The density of Ba2HfTiO6 (P4/mmm) depends on the biaxial strain in the (100) plane, and the task is to find the setting at which it equals 7.017 g/cm³ within 0.010 g/cm³. All calculations use r2SCAN in the unnamed code. For this question, the available settings are 0, +0.75, +1.5 and +2.25 %. Runs at any setting in between cannot be made.

As a starting point, a run at +1.5 % yields 7.087 g/cm³.

Stretching a crystal usually lowers its density, as is known from physics. With the current value too high, this fixes the side on which the next setting lies, and +2.25 % was therefore run. Its result was 7.011 g/cm³. The value now agrees with the target of 7.017 g/cm³ within the tolerance, and the search is complete after two runs.